Which biaxial strain in the (001) plane brings CoNiPt (Imm2) to the target strain normal to the plane?

We want the biaxial strain in the (001) plane that brings the strain normal to the plane of CoNiPt (Imm2) to 2.25 %, allowing 0.20 % either way. Calculations with EAM in LAMMPS 22 Jul 2025 settle this. The workflow supports runs at -2, -1, +1 and +2 % and at no other settings.

We start at -1 %, which gives 1.15 %.

With the value too low at this point, the physics helps: a crystal that is stretched in a plane usually gets thinner across it. Following that, the next setting is -2 %, which gave 2.36 %.

That falls within the tolerance, which finishes the search after two runs.